**Finding the strain along [110] under uniaxial stress that gives WO3 (P4/ncc) the wanted density**

This memo records a search for the strain along [110] under uniaxial stress at which WO3 (P4/ncc) reaches a density of 6.911 g/cm³, give or take 0.020 g/cm³. All runs use HSE06 in the unnamed plane-wave code. Runs are available only at -3, -1.5, 0, +1.5 and +3 %.

Starting point: 0 %, with a result of 7.014 g/cm³.

It is known that stretching a crystal usually lowers its density. The value I have is too high, so I stepped to +1.5 % on the appropriate side and obtained 6.901 g/cm³.

That meets the target within tolerance. I ended the search after two runs.

By interpolation, the setting for exactly 6.911 g/cm³ is close to +1.37 %.